Which biaxial strain in the (100) plane gives Co3NiCu4 (C2) a strain normal to the plane of -0.459 %, within 0.060 %? Each run is a PBEsol calculation in VASP 6.6.1. Calculations can be done at -1, -0.5, +0.5 and +1 % only.

The first run, at +0.5 %, gives -0.322 %.

Current value: too high. It is known that a crystal that is stretched in a plane usually gets thinner across it. This points to +1 % as the next setting, and it gives -0.646 %. The target of -0.459 % falls between the results of two adjacent settings, +0.5 % and +1 %. Both miss the tolerance, so the search stops without a match. The best available is +0.5 % at -0.322 %. A linear estimate places the target at about +0.71 %.